The task is to find the strain along [010] under uniaxial stress at which TaNb2V3N6 (Pm) has a density of 8.567 g/cm³, to within 0.010 g/cm³. The calculations use PET-OMat-S in UPET. Calculations are available only at the following settings: -3, -2, -1 and 0 %.

A first calculation at -2 % yields 8.540 g/cm³. Because stretching a crystal usually lowers its density, a result that is too low tells us which side to search on. The next run uses -3 % and gives 8.592 g/cm³. The search ends without a match. Settings -3 % and -2 % sit next to each other and their results enclose 8.567 g/cm³, yet both fall outside the tolerance. The best available choice is -3 %, giving 8.592 g/cm³, and a straight line between the two results would reach the target near -2.5 %.